The isotropic strain at which the volume per atom of CsSnI3 (cubic perovskite) reaches 50.45 Å³ within 0.20 Å³ is sought. It is determined by PBEsol calculations with the unnamed plane-wave code. Runs are restricted to 0, +0.6, +1.2, +1.8, +2.4 and +3 %, and no other settings can be used.

At 0 %, a value of 46.08 Å³ is obtained. It is known that a stretched lattice has more volume per atom. With the current value too low, +1.2 % was therefore chosen next, and 47.76 Å³ was obtained. A linear estimate from the last two runs puts the target near +3.12 %. At +3 %, the closest setting available, 50.35 Å³ is obtained. The target of 50.45 Å³ is thus met within the tolerance, and the search is concluded after three runs.